# Determination of the share of Si replaced by Ga that sets the lattice parameter b of Si5Ge7 (C2)

The aim is to find the share of Si replaced by Ga at which Si5Ge7 (C2) has a lattice parameter b of 5.660 Å, within 0.002 Å. The lattice parameter b is calculated with PET-OMat-S in UPET 0.3.1. Only the settings 0, 6.67, 10 and 20 % are accessible to the calculations.

The first run, at 10 %, gives 5.638 Å. This is below the target. One run does not show which direction raises the value, so a second run is made at 20 %. It gives 5.660 Å. That lies within the tolerance, so no further run is needed. Total: two runs.